We have 11 crystals of the CsCl type and want the one with a bulk modulus of 217.0 GPa, allowing 7.0 GPa. The bulk modulus is calculated with optB88-vdW in CP2K for one candidate at a time.

We start from the mean nearest-neighbour distance of each candidate, which earlier calculations provide. The values are collected below.

```
candidate,mean nearest-neighbour distance (Å)
TiRu,2.665
YZn,3.091
WMo,2.745
ScPt,2.852
ScAg,2.973
YAg,3.147
LaAg,3.325
YCd,3.244
RuSi,2.556
AlPt,2.679
ZrZn,2.898
```

For crystals of the CsCl type, a larger mean nearest-neighbour distance mostly goes with a lower bulk modulus, according to earlier results. This helps us decide which candidate to try.

For ScPt, our first candidate, the calculation gives 143.3 GPa. Since we are below the target, we move to a smaller mean nearest-neighbour distance and try TiRu, with a mean nearest-neighbour distance of 2.665 Å. This gives 220.5 GPa. That is close enough to the target of 217.0 GPa, so the search ends with this crystal after two runs.